Which of 8 crystals that contain yttrium reaches a band gap of 0.865 eV? A deviation of up to 0.100 eV is accepted. The candidates are calculated one after the other, using LDA (VWN) in FLEUR MaX-R8.1. The crystal structures had been relaxed with PBEsol before these calculations. The table lists the known mean atomic mass of each candidate.

| candidate | mean atomic mass (u) |
|---|---|
| YAlO3 (Imma) | 32.78 |
| YNiSb (half-Heusler) | 89.79 |
| YScAlN3 (Imm2) | 33.81 |
| Y2MnCoPb2 (P-4m2) | 117.68 |
| YGaN2 (P3m1) | 46.66 |
| LuYAl2O6 (P4/mmm) | 41.38 |
| YRu2P2 (I4/mmm) | 70.60 |
| YMg (CsCl type) | 56.61 |

Earlier results for crystals that contain yttrium show a trend. Those with a higher mean atomic mass mostly have a smaller band gap. This guides the choice of candidates. The first candidate is YRu2P2. Its band gap comes out as 0.000 eV. Too low. The next pick is YGaN2, whose mean atomic mass is lower, at 46.66 u. It gives 0.929 eV. This crystal is the one sought. The search ends after two runs.